## Tuning the density of WO3 (ReO3 type) by biaxial strain in the (111) plane

Calculations with PBEsol in VASP 6.6.1 are used to find at which biaxial strain in the (111) plane the density of WO3 (ReO3 type) equals 6.901 g/cm³, within 0.010 g/cm³. Calculations are available only at 0, +1.2, +2.4 and +3.6 %.

A first run at 0 % yields 6.971 g/cm³. The value found up to this point is too high. Stretching a crystal usually lowers its density, so the search moves to +1.2 %, where the result is 6.904 g/cm³. The target is reached within the tolerance, and the search finishes here.